Si3Ge3SnC (Pm): finding the biaxial strain in the (001) plane that gives the wanted mean nearest-neighbour distance

The task: find the biaxial strain in the (001) plane at which Si3Ge3SnC (Pm) has a mean nearest-neighbour distance of 2.2334 Å, within 0.0010 Å. We use GFN1-xTB in tblite for each run. The calculations can be done at 0, +1, +2 and +3 %. No other settings are available.

The first run, at 0 %, gives 2.2262 Å. The last value was too low. Since stretching a crystal usually moves its atoms apart, the right move is toward +1 %. The result there is 2.2308 Å. The linear estimate from the last two runs is about +1.6 %. The nearest setting is +2 %. There we get 2.2357 Å. Here the search ends without a match. Between the neighbouring settings +1 % and +2 %, the results bracket 2.2334 Å. Neither is close enough. The closer one is +2 %, at 2.2357 Å. A straight-line estimate puts the target at roughly +1.5 %.